## Finding a crystal with a given linear thermal expansion coefficient at 300 K among crystals of space group Pm-3m

Which of 13 crystals of space group Pm-3m has a linear thermal expansion coefficient at 300 K of 5 ×10⁻⁶/K, within 1 ×10⁻⁶/K? We calculate the linear thermal expansion coefficient at 300 K with PBEsol in Quantum ESPRESSO 7.5, one candidate at a time. Earlier calculations give the Debye temperature of each candidate, listed in the table below.

| candidate | elastic Debye temperature (K) |
|---|---|
| KNa3Br4 | 200.3 |
| CsK3Br4 | 150.1 |
| Ti4C3N | 978.5 |
| SrPb3Te4 | 180.0 |
| Sc4SN3 | 789.6 |
| Ca4TeSe3 | 307.9 |
| Sc3AlC | 655.5 |
| K4HCl3 | 251.3 |
| Zr3InN4 | 560.4 |
| Sr3CaTe4 | 218.4 |
| CsK3I4 | 116.6 |
| LiAg3Br4 | 167.4 |
| CsK3Cl4 | 194.0 |

For crystals of space group Pm-3m, a higher Debye temperature mostly goes with a smaller linear thermal expansion coefficient at 300 K, according to earlier results. This helps us decide which candidate to try.

Our first run is for Zr3InN4, which gives 8 ×10⁻⁶/K.

Too high. Next is Sc3AlC, whose Debye temperature is higher, at 655.5 K. Its result is 7 ×10⁻⁶/K.

A straight line through the last two results puts the target at a Debye temperature of about 845.7 K. Of the remaining candidates, Sc4SN3 (789.6 K) comes nearest, and it gives 12 ×10⁻⁶/K.

Sc4SN3 does not follow the rule of thumb and moves us away from the target. The Debye temperature is only a rough guide, so we carry on. We need a lower result, which points to a higher Debye temperature. Ti4C3N, with 978.5 K, gives 6 ×10⁻⁶/K.

The result is within the tolerance, and this crystal is the one the search was after.